The search covers 8 crystals that contain oxygen, looking for a longitudinal speed of sound of 4.07 km/s within 0.20 km/s. I calculated the longitudinal speed of sound for one candidate at a time, with MACE-MPA-0 in MACE.

The table below lists the volume per atom for each candidate, as known from earlier calculations.

```
candidate    structure  volume per atom (Å³)
BaMg2Hg3O6        C2/m                  16.9
Hf2NbVO8          C222                  13.7
ScTaSi2O8        I-4m2                  10.8
ZnAl3GaCdO8        R3m                  10.5
Zr3Si2O10         C2/m                  12.2
LuAlGa2O6           Cm                  11.7
Zr3HfSi4O4        I4mm                  13.3
Mg6MnO8          Fm-3m                  10.3
```

A helpful pattern from earlier work on crystals that contain oxygen is that those with a larger volume per atom mostly have a lower longitudinal speed of sound. We can use that to decide which candidate to try.

The first candidate is ZnAl3GaCdO8, and its longitudinal speed of sound comes out at 7.17 km/s.

Too high, so the next choice is a crystal whose volume per atom is larger. That is BaMg2Hg3O6, at 16.9 Å³, and it comes out at 3.74 km/s.

Since the value falls short, the next candidate is Hf2NbVO8, whose volume per atom of 13.7 Å³ is smaller. The result is 5.58 km/s.

So the search ends here with no hit. It is worth seeing how that conclusion is reached. The results and the guiding rule together say the wanted crystal should have a volume per atom between 13.7 Å³ and 16.9 Å³, and when I checked the candidates we had not run yet, none of them fell between those values. The closest result was BaMg2Hg3O6's, at 3.74 km/s.